At which biaxial strain in the (0001) plane does the volume per atom of AlGa3O6 (R3) come to 9.413 Å³, within 0.020 Å³? Calculations with PET-OMAD-S in UPET are used to answer this. Only the following settings can be computed: -2, -1, 0, +1 and +2 %.

The search begins at −2 %, which gives 9.192 Å³. The last result is too low. Given that stretching a crystal usually gives it more volume, the search moves to −1 %. This setting yields 9.305 Å³.

A straight line through the last two runs reaches the target at about 0.0 %. The nearest available setting is 0 %, which gives 9.424 Å³. The result lies close enough to the target of 9.413 Å³, so no further run is needed.